Matching a desired elastic constant C11 within crystals of three elements

A crystal with an elastic constant C11 of 134.81 GPa, within 9.00 GPa, is sought among 12 crystals of three elements. One candidate at a time is calculated with MACE-MPA-0+D3(BJ) in MACE. We list the mean nearest-neighbour distance of the candidates in the table below. The values are taken from earlier calculations.

```json
[
  {"candidate": "LuYO3", "structure": "R32", "mean nearest-neighbour distance (Å)": 2.20},
  {"candidate": "In2SeS", "structure": "P-6m2", "mean nearest-neighbour distance (Å)": 2.60},
  {"candidate": "Ge2CO2", "structure": "I-4m2", "mean nearest-neighbour distance (Å)": 1.86},
  {"candidate": "Sb4Te3S3", "structure": "R3m", "mean nearest-neighbour distance (Å)": 2.88},
  {"candidate": "ZnPb3O4", "structure": "P4mm", "mean nearest-neighbour distance (Å)": 2.23},
  {"candidate": "GaBP2", "structure": "P3m1", "mean nearest-neighbour distance (Å)": 2.06},
  {"candidate": "Zn2PbI6", "structure": "R3m", "mean nearest-neighbour distance (Å)": 2.97},
  {"candidate": "SiSn3Se8", "structure": "P-3m1", "mean nearest-neighbour distance (Å)": 2.66},
  {"candidate": "SiGe5N8", "structure": "I-4", "mean nearest-neighbour distance (Å)": 1.81},
  {"candidate": "Mg2PBr", "structure": "P-6m2", "mean nearest-neighbour distance (Å)": 2.60},
  {"candidate": "LiBiO3", "structure": "R-3c", "mean nearest-neighbour distance (Å)": 1.95},
  {"candidate": "In8As7P", "structure": "I-42m", "mean nearest-neighbour distance (Å)": 2.62}
]
```

Among crystals of three elements, a larger mean nearest-neighbour distance mostly goes with a lower elastic constant C11. This is known from earlier results. We use it to choose the next candidate.

Starting with SiSn3Se8, the result is 96.99 GPa. Since the value is too low, In2SeS is taken next for its smaller mean nearest-neighbour distance of 2.60 Å. The result is 76.76 GPa. In2SeS does not follow the rule of thumb, as its result moved away from the target. Other factors besides the mean nearest-neighbour distance play a role. Since the value is too low, ZnPb3O4 is taken next for its smaller mean nearest-neighbour distance of 2.23 Å. The result is 90.33 GPa. This result is too low, so the next candidate should have a smaller mean nearest-neighbour distance. It is LiBiO3, with a mean nearest-neighbour distance of 1.95 Å, and gives 191.73 GPa. A straight line through the last two results puts the target at a mean nearest-neighbour distance of about 2.11 Å. Of the remaining candidates, GaBP2 comes nearest, with 2.06 Å. It gives 140.37 GPa. This value is within the tolerance. The search ends with this crystal, after five runs.